Which biaxial strain in the (100) plane gives MgZnO2 (P-4m2) a density of 4.19 g/cm³, within 0.01 g/cm³? This is found by calculation, with r2SCAN in VASP 6.6.1. The choice is restricted to -1.6, -0.8, 0, +0.8 and +1.6 %.

The search begins at 0 %, which gives 4.27 g/cm³. The value so far is too high. Since stretching a crystal usually lowers its density, the next setting is +1.6 %, on the side this points to. It gives 4.19 g/cm³. This is close enough, and the search ends.